## The substitution energy of point defects in crystals that contain nitrogen and the choice of a suitable crystal

From 12 point defects in crystals that contain nitrogen, a crystal is to be identified whose substitution energy is 3.40 eV, within 0.20 eV. The substitution energy is obtained one candidate at a time from PET-OMAD-S calculations in UPET 0.3.1. The values of change in volume per atom from earlier calculations are collected in the following table.

| candidate | crystal structure | defect | change in volume (%) |
|---|---|---|---|
| ScAlN2 | R-3m | Ga-doped, cell of 28 atoms | 0.81 |
| Zr3TiN4 | P4/mmm | C-doped, cell of 32 atoms | 0.52 |
| NbMoN2 | P-6m2 | Sn-doped, cell of 36 atoms | 1.90 |
| Ga4InN5 | R3m | Si-doped, cell of 30 atoms | -1.05 |
| ScZr2InN4 | R3m | Al-doped, cell of 32 atoms | -2.08 |
| Zr5C2N3 | R-3m | S-doped, cell of 40 atoms | 1.81 |
| Sc2Al2InN5 | R3m | Ge-doped, cell of 40 atoms | -1.21 |
| TaNbCN | Pmm2 | W-doped, cell of 32 atoms | -0.52 |
| Ga2InN3 | P3m1 | Sb-doped, cell of 36 atoms | 0.69 |
| Nb4Al2CN | P-3m1 | Ta-doped, cell of 32 atoms | -0.08 |
| TaN | WC type | Hf-doped, cell of 36 atoms | 0.48 |
| TaNbN | P3m1 | Se-doped, cell of 27 atoms | 4.35 |

Earlier results for point defects in crystals that contain nitrogen show that those with a larger change in volume per atom mostly have a higher substitution energy. This guides the choice of candidates. The first crystal calculated is C-doped Zr3TiN4, with a result of 1.80 eV. As the value falls short of the target, the next candidate should have a larger change in volume per atom. This is Sn-doped NbMoN2, at 1.90 %, which gives 2.69 eV. The result lies below the target. The next choice is therefore Se-doped TaNbN, whose change in volume per atom of 4.35 % is larger. Its result is 4.58 eV. Since the required change in volume per atom should lie between 1.90 % and 4.35 %, as the results and the guiding rule indicate, and since no untried candidate has a change in volume per atom in that interval, the search closes without a result. The closest value found was Sn-doped NbMoN2's, 2.69 eV.